The target is a density of 4.79 g/cm³ for Zn2SeS (P3m1), within 0.02 g/cm³. To find the biaxial strain in the (0001) plane that gives it, runs with PBE in VASP were made. Only the following settings are available for the runs: -4.5, -3, -1.5 and 0 %.

Starting at 0 %, the calculation yields 4.59 g/cm³. It is known that stretching a crystal usually lowers its density. As the current value is too low, the next setting is -3 %, and it gives 4.79 g/cm³. This lies within the tolerance, and the search ends here.